Which of these 13 crystals with the rutile structure has a density of 3.47 g/cm³, within 0.20 g/cm³? I calculated the density with PBE in VASP, one candidate at a time. The table below lists the mean atomic mass of each candidate, which was already known.

```
candidate  mean atomic mass (u)
MgH2                        8.8
MgF2                       20.8
Tl2Re                     198.3
KI2                        97.6
CaSc2                      43.3
TiTe2                     101.0
Zr2B                       64.4
GaSb2                     104.4
ZrSi2                      49.1
Ga2H                       46.8
KCd2                       88.0
PbF2                       81.7
BeH2                        3.7
```

For crystals with the rutile structure, earlier results point to a pattern: a higher mean atomic mass usually comes with a higher density. That is what I went by here. The search starts at GaSb2, whose density is 5.87 g/cm³. That is too high, so next is a crystal with a lower mean atomic mass: Zr2B, with 64.4 u. It gives 5.67 g/cm³. Above the target, so I went to a lower mean atomic mass. MgF2 (20.8 u) gives 3.06 g/cm³. From a linear estimate over the last two runs, the mean atomic mass should be about 27.6 u. The closest remaining candidate is CaSc2 at 43.3 u, which gives 2.03 g/cm³. For CaSc2 the value went the wrong way despite its mean atomic mass. The rule of thumb does not hold every time, and I carried on. Since the result is below the target, I picked ZrSi2, with a higher mean atomic mass of 49.1 u. Its result is 3.42 g/cm³. This crystal is the match, and the search is finished after five runs.